**The effective electron mass of CrMoO6 (Amm2) as a function of biaxial strain in the (001) plane, with a search for a target value**

I look for the biaxial strain in the (001) plane at which the effective electron mass of CrMoO6 (Amm2) comes to 0.871 mₑ, within 0.007 mₑ, using PBEsol in SIESTA. All structures come from an earlier relaxation with r2SCAN. I can give results for -1.5, -0.75, 0, +0.75 and +1.5 % only, since these are the settings at which runs are possible.

I start at 0 %, which gives 0.902 mₑ. This is above the target, and one run does not show which way to move. A second run at -1.5 % gives 0.989 mₑ.

A straight line through the last two runs reaches the target at about +0.53 %. The nearest available setting is +0.75 %, which gives 0.874 mₑ. It meets the target of 0.871 mₑ within the tolerance, so I made no further runs.